Which of these 9 crystals of space group Pm-3m has a minimum direct gap of 1.640 eV, within 0.080 eV? To find out, we calculate the minimum direct gap candidate by candidate, with PBE in FLEUR. Before these calculations, the structures were relaxed with a different method, PBEsol.

The table below lists the mean atomic mass of each candidate, which is already known.

```
candidate	mean atomic mass (u)
Ca3BiN	68.6
Mg3SbH3	28.2
Sr3PN	61.6
Mg3H3N	12.8
Sr3PCl3	57.2
Mg3AsH3	21.6
Ca3SbAs	63.4
Ca3SbN	51.2
Ca3BiP	72.0
```

For crystals of space group Pm-3m, earlier results suggest a simple trend: the mean atomic mass and the minimum direct gap tend to move in opposite directions, so a higher mean atomic mass mostly means a smaller minimum direct gap. We let this trend guide the search.

We start the search with Ca3SbN and obtain 0.369 eV.

We are below the target, and a crystal with a lower mean atomic mass comes next: Mg3SbH3, at 28.2 u. Its result is 1.598 eV.

This is close enough to the target, so we have found the crystal in question.